I want the volume per atom of Ga4InP5 (Imm2) to come to 22.08 Å³, within 0.02 Å³, and I search for the strain along [100] under uniaxial stress that achieves this with SevenNet-0 calculations in SevenNet. Keep in mind that the calculations cover just 0, +1.5, +3 and +4.5 %. Values in between were not computed.

My first run, at 0 %, gives 21.84 Å³. The value so far is too low. Since stretching a crystal usually gives it more volume, I know which side to search on, and I try +1.5 % next. It gives 21.96 Å³. By a straight line through the two most recent points, the target lies at about +3.0 %. At +3 %, the closest setting I can use, I get 22.08 Å³. The result lies within the tolerance, so I am done after three runs.

Here are all of these runs in one table, in the order I carried them out.

| strain (%) | volume per atom (Å³) |
|---|---|
| 0 | 21.84 |
| 1.5 | 21.96 |
| 3 | 22.08 |